### Single layers screened by electron affinity

Among 10 single layers, one is sought whose electron affinity lies within 0.10 eV of 1.23 eV. Each candidate is calculated in turn with LDA in ABINIT 10.8.3. The structures used here come from an earlier relaxation carried out with r2SCAN+D3(BJ).

Values of band gap from earlier calculations are given for all candidates in the table below.

```json
[
  {"candidate": "ZrS2", "band gap (eV)": 1.1},
  {"candidate": "W3MoS8", "band gap (eV)": 1.8},
  {"candidate": "SnS2", "band gap (eV)": 1.4},
  {"candidate": "SiS2", "band gap (eV)": 1.5},
  {"candidate": "MgCl2", "band gap (eV)": 5.9},
  {"candidate": "GaSe", "band gap (eV)": 1.9},
  {"candidate": "InSe", "band gap (eV)": 1.4},
  {"candidate": "PbI2", "band gap (eV)": 2.4},
  {"candidate": "Mg2H2O3", "band gap (eV)": 2.7},
  {"candidate": "WSeS", "band gap (eV)": 1.7}
]
```

Within single layers, the band gap and the electron affinity have so far tended to move in opposite directions, those with a larger band gap mostly having a smaller electron affinity. This informs the selection. First to be calculated is InSe, with 4.74 eV. Since the value lies above the target, Mg2H2O3 is chosen for its larger band gap of 2.7 eV. Its result is 1.19 eV. This is the crystal that was sought, and the search ends.